Which of 11 crystals of space group P2/m has a density of states near the Fermi level of 0.46 states/eV per atom, to within 0.03 states/eV per atom? Candidates are calculated one after another with PBE in CP2K. The crystal structures had been relaxed with PBEsol before these calculations were performed.

The values of the mean atomic mass, known beforehand for all candidates, are given in the table below.

| candidate | mean atomic mass (u) |
|---|---|
| MgNbMo2 | 77.28 |
| HfNbMo2 | 115.82 |
| In2Au3Pd2Si3 | 111.76 |
| CrCoB8 | 19.74 |
| TaNbW2 | 160.38 |
| TiCrAgS4 | 48.00 |
| Al5Ni2CuRu2 | 51.80 |
| CrNiB8 | 19.72 |
| HfVMo2 | 105.33 |
| HfTiV2N4 | 48.03 |
| Co2PtRh | 103.96 |

Earlier results for crystals of space group P2/m show that those with a higher mean atomic mass mostly have a higher density of states near the Fermi level. This trend guides the choice of the next candidate. Calculated first, TiCrAgS4 gives a density of states near the Fermi level of 0.13 states/eV per atom. This lies below the target. With its higher mean atomic mass of 77.28 u, MgNbMo2 is calculated next and gives 0.72 states/eV per atom. From the last two results, a linear estimate suggests a mean atomic mass of about 64.38 u. The nearest candidate still available is Al5Ni2CuRu2, with a mean atomic mass of 51.80 u. It returns 0.35 states/eV per atom. After three runs, the search is closed without a result. The rule used to select candidates, taken together with the values already computed, places the required mean atomic mass between 51.80 u and 77.28 u. No untried candidate lies in this range. Of the crystals examined, Al5Ni2CuRu2 came nearest, with 0.35 states/eV per atom.